Exercise: find the biaxial strain in the (0001) plane for which the density of Na2BiSbO6 (R3) equals 5.32 g/cm³ to within 0.01 g/cm³. We use PBE, as implemented in VASP 6.6.1. The allowed settings are -1, 0, +1 and +2 %, and no others.

At -1 %, the calculation gives 5.54 g/cm³. We have a value that is too high. It is known that stretching a crystal usually lowers its density. That points the search toward 0 %. With 0 % we obtain 5.47 g/cm³. We draw a straight line through the last two results. It meets the target near +2.1 %. We run at +2 %, the closest setting, and get 5.31 g/cm³. The value matches the target within the tolerance. The search is complete after three runs.